Find the strain along [11-20] under uniaxial stress at which SnGeSiC (P3m1) has a mean nearest-neighbour distance of 2.113 Å, within 0.001 Å. The runs use PET-OMat-S in UPET. Runs are possible only at -2.4, -1.6, -0.8 and 0 %.

Start at 0 %: the result is 2.117 Å.

Because stretching a crystal usually moves its atoms apart, a result that is too high calls for -0.8 % next. It gives 2.113 Å. Close enough to 2.113 Å, within the tolerance. Done.